**Solution: choosing among crystals of space group R-3m that contain phosphorus by volume per atom**

Here the candidates are 10 crystals of space group R-3m that contain phosphorus, and the target is a volume per atom of 24.6 Å³ within 0.4 Å³. We compute it with PBE in VASP for one crystal at a time. As a guide we use the mean atomic mass, known for all candidates and listed below.

\begin{tabular}{lr}
\hline
candidate & mean atomic mass (u) \\
\hline
GaP2 & 43.89 \\
Sn3P2 & 83.62 \\
Sc2BP3 & 32.27 \\
Al3P2 & 28.58 \\
BeB3P2 & 17.23 \\
RbP3 & 44.60 \\
InP2 & 58.92 \\
AlP2 & 29.64 \\
In3P2 & 81.28 \\
ZnPtP2Te3 & 100.74 \\
\hline
\end{tabular}

For crystals of space group R-3m that contain phosphorus, earlier results suggest a simple rule: a higher mean atomic mass usually means a larger volume per atom. We let this rule steer the search.

The first calculation, for Sc2BP3, gives 14.6 Å³. As the value falls short of the target, the next candidate is chosen with a higher mean atomic mass. This is In3P2 (81.28 u), which yields 23.1 Å³. The linear estimate through the last two points is a mean atomic mass of about 89.93 u. We calculate Sn3P2, whose mean atomic mass of 83.62 u is closest, and get 24.5 Å³. This is within the tolerance: Sn3P2, with 24.5 Å³, is the crystal we were looking for.